## Selecting one of the crystals with the rock-salt structure by its minimum direct gap

The search covers 13 crystals with the rock-salt structure. The goal is a minimum direct gap of 5.91 eV, within 0.20 eV. Each candidate is calculated in turn with PBE in Elk.

The mean atomic mass of each candidate is listed below. These values are already known.

\begin{tabular}{lr}
\hline
candidate & mean atomic mass (u) \\
\hline
KF & 29.05 \\
AlN & 20.49 \\
LiF & 12.97 \\
RbF & 52.23 \\
SrO & 51.81 \\
MgO & 20.15 \\
GaN & 41.87 \\
PbTe & 167.40 \\
PbSe & 143.09 \\
PbS & 119.63 \\
MgSe & 51.64 \\
BaTe & 132.47 \\
CaTe & 83.84 \\
\hline
\end{tabular}

In crystals with the rock-salt structure, mean atomic mass and minimum direct gap mostly move in opposite directions, according to earlier results. So a higher mean atomic mass points to a smaller minimum direct gap. This guides the choice.

The first candidate is CaTe. Its minimum direct gap comes out at 2.63 eV. The value is too low. So the next pick is LiF, whose mean atomic mass is lower, at 12.97 u. It gives 8.86 eV. A linear estimate from the last two results gives a mean atomic mass of about 46.53 u. The nearest remaining candidate is GaN, with 41.87 u. Its result is 2.39 eV. The linear estimate from the last two results is a mean atomic mass of about 26.15 u. Among the remaining candidates, KF is nearest, with 29.05 u. The result is 5.98 eV. This crystal matches the target. The search ends after four runs.